We have 12 crystals of two elements and want one with a volume per atom of 19.205 Å³, give or take 0.700 Å³. The volume per atom is obtained from HISS+SOC calculations in the unnamed code, for one candidate after another.

The mean atomic mass is already known for every candidate and is listed below.

```
candidate	mean atomic mass (u)
CdF2 (fluorite)	50.1
AlRu (CsCl type)	64.0
CdO (wurtzite)	64.2
TaP (I4_1md)	106.0
BeO (wurtzite)	12.5
HfS2 (Pca2_1)	80.9
BaO (P6_3/mmc)	76.7
V3W (P4/mmm)	84.2
GeSe2 (I-42d)	76.9
ZrTe (NiAs type)	109.4
TaAl3 (I4/mmm)	65.5
BeO (rock salt)	12.5
```

We choose with a rule drawn from earlier results for crystals of two elements: a higher mean atomic mass mostly means a larger volume per atom.

We calculate TaAl3 first and obtain 15.533 Å³. To bring the value up, we pick HfS2, whose mean atomic mass of 80.9 u is higher. This yields 19.636 Å³. So this crystal is the answer, matching 19.205 Å³ closely enough.